At what share of S replaced by Te does InS (single layer) have a band gap of 2.01 eV, to within 0.05 eV? I find out with calculations in VASP, using HSE06. Before these calculations I relaxed the crystal structures with a different method, PBE. The available settings are limited to 0, 25, 50, 75 and 100 %. No other settings can be run.

I start at 0 % and obtain 2.79 eV. The first run used a setting at one end of the available range, and its result was too high. Only the settings on one side of it are left, so I run 50 % next. It gives 2.26 eV. On a straight line through the last two runs the target lies at about 74 %, so I go to 75 %, the nearest setting on offer. It gives 2.04 eV. With this value inside the tolerance, the search is complete after three runs.